At which biaxial strain in the (001) plane does the volume per atom of KLaRu2O6 (Amm2) reach 12.321 Å³, to within 0.030 Å³? We answer this with PBEsol calculations in SIESTA. The set of possible settings is limited to 0, +1.2, +2.4 and +3.6 %.

Starting at 0 %, we get 12.097 Å³.

Because stretching a crystal usually gives it more volume, a value that is too low calls for +2.4 % next. This run gives 12.379 Å³.

With the target between the results at 0 % and +2.4 %, we choose +1.2 % next and obtain 12.234 Å³.

The search stops without a setting that hits 12.321 Å³ within the tolerance. The results for the neighbouring settings +1.2 % and +2.4 % bracket the target, and +2.4 % is the closer of the two, at 12.379 Å³. A linear estimate places the target at roughly +1.9 %.